We search 8 crystals of space group P4/mmm that contain copper for a mean nearest-neighbour distance of 2.80 Å, within 0.02 Å, calculating one candidate after another with r2SCAN in the unnamed code. This table gives the known mean atomic mass for every candidate.

```
candidate  mean atomic mass (u)
La2CuAu                     135
CuPbTe2                     131
SrCuO2                       46
Sc3AlCu2                     48
NbCu2Ir                     103
AlCu2Mo                      63
CuPbS2                       84
CuPbSe2                     107
```

Among crystals of space group P4/mmm that contain copper, a higher mean atomic mass has mostly gone with a larger mean nearest-neighbour distance in earlier results. That guides which candidate we try.

The first calculation, for AlCu2Mo, gives a mean nearest-neighbour distance of 2.55 Å. The result falls short, so we pick CuPbS2, whose mean atomic mass is higher at 84 u. We get 2.67 Å. Drawing a line through the last two points, the target sits near a mean atomic mass of 107 u. CuPbSe2 comes closest with 107 u and gives 2.79 Å. The search stops with this crystal, since it is the one we were looking for.